# SiC (wurtzite): search over thickness of a hydrogen-capped film with (10-10) faces for a target minimum direct gap

Question for this entry: at which thickness of a hydrogen-capped film with (10-10) faces does the minimum direct gap of SiC (wurtzite) come to 2.954 eV (within 0.030 eV)? I answer it with LDA runs in GPAW. I used structures relaxed beforehand with r2SCAN. For this, I am restricted to runs at 5.3, 8, 10.7 and 13.3 Å.

At 13.3 Å the result is 2.867 eV.

My starting point was already at the end of the range, and the result there was too low. That leaves only one direction to go, so the next run was 10.7 Å, which gave 2.946 eV.

Good enough: the result is within tolerance, and I made two runs in total.